The question here is which biaxial strain in the (001) plane brings the minimum direct gap of PbSeO3 (P2_1/m) to 3.877 eV within 0.005 eV, and we address it with HSE06@PBE in GPAW. The calculations start from structures that had already been relaxed with rVV10. Because the runs could be performed only at -1.6, -0.8, 0, +0.8 and +1.6 %, the search for the wanted value is restricted to these settings.

We begin at 0 %, which yields 3.904 eV. This is too high, and a single run does not show which way to go, so a second run is made at -0.8 %. It gives 3.926 eV.

Following a linear estimate of about +0.98 % from the last two runs, we take the closest available setting, +0.8 %, which gives 3.879 eV. That is close enough to the target of 3.877 eV, and the search is complete after three runs.

For reference, the runs discussed so far are gathered below in the sequence in which they were performed.

\begin{tabular}{lr}
\hline
strain (\%) & minimum direct gap (eV) \\
\hline
0 & 3.904 \\
-0.8 & 3.926 \\
0.8 & 3.879 \\
\hline
\end{tabular}